For HfB2 (P6/mmm), the pressure is sought at which the minimum optical phonon frequency equals 463.4 cm⁻¹ to within 2.0 cm⁻¹. The runs use PET-OMAD-S in UPET. Calculations can be done at 0, 4, 8, 12 and 16 GPa and at no other setting.

A first calculation at 0 GPa yields 417.0 cm⁻¹. A value that is too low at the outermost setting leaves a single direction open. The search therefore continues with 8 GPa and obtains 438.7 cm⁻¹. A straight line through the two latest results crosses the target near 17.1 GPa. The closest available setting is 16 GPa, and it yields 463.1 cm⁻¹. With this value the target of 463.4 cm⁻¹ is met, and no further run is needed.